Finding the pressure at which Bi4AsBrO4 (C2/m) reaches a target lattice parameter c

The task is to bring the lattice parameter c of Bi4AsBrO4 (C2/m) to 8.075 Å, within 0.006 Å, by changing the pressure. Each run is a PBE calculation in Quantum ESPRESSO. We can only run the calculation at 0, 0.5, 1 and 2 GPa. No other settings are available.

We begin with 0 GPa and obtain 8.140 Å.

The last run gives a value that is too high. The next setting follows from the fact that pressure usually shortens the lattice parameters. It is 0.5 GPa, and it gives 8.104 Å.

We draw a straight line through the last two results. It meets the target near 0.90 GPa. We run at 1 GPa, the closest setting, and get 8.076 Å.

That is within the tolerance, so the search stops here.